Finding the strain along [0001] under uniaxial stress that gives Zr5Hf3N8 (P-6m2) a chosen mean nearest-neighbour distance

Our goal: tune the strain along [0001] under uniaxial stress until the mean nearest-neighbour distance of Zr5Hf3N8 (P-6m2) comes to 2.2525 Å, to within 0.0007 Å. Each run is a PET-OMAD-S calculation done in UPET 0.3.1. Keep in mind that runs are possible only at -1.5, -0.75, 0, +0.75 and +1.5 %, and at no other setting.

First we try 0 %. The result is 2.2559 Å. The value so far is too high. We know that stretching a crystal usually moves its atoms apart, so the next setting should be on the side this points to. That is −1.5 %, and it gives 2.2487 Å.

Putting a straight line through the last two results puts the target at roughly −0.71 %. The closest setting is −0.75 %, and there we get 2.2521 Å. Close enough, so no further runs are needed.